## Finding a given linear thermal expansion coefficient at 300 K among crystals of space group I-4 that contain selenium

The task is to find, among 11 crystals of space group I-4 that contain selenium, one with a linear thermal expansion coefficient at 300 K of 9.6 ×10⁻⁶/K, within 0.2 ×10⁻⁶/K. Candidates are calculated one by one with PBEsol in VASP 6.6.1.

Earlier calculations give the shear modulus for each candidate. The values are listed below.

```json
[
  {"candidate": "Ga2CdSe4", "shear modulus (GPa)": 20.3},
  {"candidate": "GaInCu2Se4", "shear modulus (GPa)": 25.9},
  {"candidate": "In2HgSe4", "shear modulus (GPa)": 15.2},
  {"candidate": "Ga2HgSe4", "shear modulus (GPa)": 20.3},
  {"candidate": "AlPSe4", "shear modulus (GPa)": 13.9},
  {"candidate": "In2CdSe4", "shear modulus (GPa)": 15.5},
  {"candidate": "ZrSnSe4", "shear modulus (GPa)": 6.3},
  {"candidate": "ZnGaInSe4", "shear modulus (GPa)": 21.8},
  {"candidate": "GeSnSe4", "shear modulus (GPa)": 9.2},
  {"candidate": "Al2CdSe4", "shear modulus (GPa)": 20.1},
  {"candidate": "ZnAlInSe4", "shear modulus (GPa)": 21.5}
]
```

Among crystals of space group I-4 that contain selenium, those with a higher shear modulus mostly have a smaller linear thermal expansion coefficient at 300 K. We use this trend to choose the next candidate.

1. For the first candidate, ZrSnSe4, the linear thermal expansion coefficient at 300 K is 17.2 ×10⁻⁶/K.
2. The result is above the target, so we pick a crystal with a higher shear modulus. This is Ga2HgSe4, with 20.3 GPa. It yields 9.6 ×10⁻⁶/K.

Its result lies within the tolerance of the target value, 9.6 ×10⁻⁶/K. This crystal is the one sought.